Here we look for a share of As replaced by N that brings the formation energy of In4SbAs3 (Pmm2) to -0.3328 eV/atom. The tolerance is 0.0200 eV/atom. The runs use PET-MAD-S 1.6 in UPET 0.3.1. The calculations can be done at 0, 33.3, 66.7 and 100 %. No other settings are available.

Our first setting is 100 %. It gives 0.0620 eV/atom. The first run sat at one end of the settings, and the value was too high. There is nowhere to go but the other way. So the next run uses 66.7 %, which gives 0.0472 eV/atom.

That step went the right way, but not far enough. The next run is at 33.3 %, further on. It gives -0.1308 eV/atom. Right direction, not far enough. We continue to 0 % and get -0.3302 eV/atom. The search ends here, after four runs, since this result meets the target within the tolerance.